**Dependence of the volume per atom of Al3B5N8 (Cm) on strain along [100] under uniaxial stress**

Question: at which strain along [100] under uniaxial stress does the volume per atom of Al3B5N8 (Cm) reach 7.611 Å³, within 0.009 Å³? The answer is obtained from PET-OMat-S calculations in UPET. Calculations are available only at -2, -1, 0, +1 and +2 %.

The search begins at 0 % with a result of 7.658 Å³. It is known that stretching a crystal usually gives it more volume. As the value so far is too high, the search continued with -1 %. The result was 7.612 Å³. The deviation from the target 7.611 Å³ is within the tolerance, so the search stops here.